### Which strain along [001] under uniaxial stress gives GaInN2 (P-4m2) the elastic constant C13 we want

Here's the question. At what strain along [001] under uniaxial stress does the elastic constant C13 of GaInN2 (P-4m2) reach 127.33 GPa, within 0.80 GPa? We answer it with PBEsol calculations in Quantum ESPRESSO. The choices are -2.4, -1.2, 0, +1.2 and +2.4 %. Those are the only settings we can run.

Let's begin at 0 %. We get 131.62 GPa. That's too high. One run doesn't tell us which way to go. So we try +1.2 % next. It gives 127.23 GPa. That is close enough to 127.33 GPa. The search is done after two runs.